This entry records a search for the strain along [001] under uniaxial stress at which MgZnO2 (C2/m) attains a density of 5.42 g/cm³ to within 0.01 g/cm³, using rigid-ion Morse in LAMMPS. Calculations for this entry are available only at -1, 0, +1 and +2 %.

A first calculation at 0 % returns 5.44 g/cm³. So far the result is too high. It is known that stretching a crystal usually lowers its density, so +1 % is the natural next step, and it gives 5.41 g/cm³. The value is close enough to the target of 5.42 g/cm³, which ends the search after two runs. An interpolation between the runs places the exact value of 5.42 g/cm³ at roughly +0.67 %.